Goal: pick, from 14 crystals that contain strontium, a crystal with a bulk modulus of 139.47 GPa within 5.00 GPa. The bulk modulus comes from PBE runs in Quantum ESPRESSO, one candidate at a time.

Earlier calculations supply the volume per atom for every candidate. The table collects these values.

```
candidate,volume per atom (Å³)
CsSrCl3 (Cmcm),35.64
SrI2 (fluorite),43.68
SrZrO3 (cubic perovskite),14.49
SrLi4Se2Br2 (P4/mmm),26.06
BaSrSO (P4/mmm),25.65
KSrCl3 (P4/mbm),33.94
SrZn2As2 (P-3m1),22.91
Sr2CaMoO6 (Fm-3m),14.35
SrCa2SbN (P4/mmm),24.83
Sr3In (Fm-3m),40.63
Sr2TiPbO6 (Fm-3m),13.81
RbSrCl3 (Cmcm),33.42
Cs2SrPbF6 (Fm-3m),23.01
Sr2AgAuBi2 (P-6m2),30.82
```

Earlier results show a trend within crystals that contain strontium. A larger volume per atom mostly comes with a lower bulk modulus, which points to the next candidate.

Starting with Cs2SrPbF6, we obtain 38.80 GPa. The value undershoots, so we select Sr2TiPbO6, whose volume per atom of 13.81 Å³ is smaller. This gives 138.20 GPa. This crystal fits the target of 139.47 GPa, and the search stops here.